**Biaxial strain in the (11-20) plane as a handle on the minimum direct gap of GaAlN2 (P3m1)**

For GaAlN2 (P3m1), the task is to tune the biaxial strain in the (11-20) plane until the minimum direct gap is 3.00 eV to within 0.02 eV. The calculations were done with r2SCAN in VASP. Runs are limited to -1, 0, +1 and +2 %, and no other settings are available.

I started at 0 % and got 3.38 eV. The value is above the target, but a single run doesn't show the direction. A second run at +1 % gives 3.19 eV. A straight line through the last two runs hits the target at about +2.0 %. The nearest setting available is +2 %, which gives 2.99 eV. Good enough, as it's inside the tolerance, and the search ends there.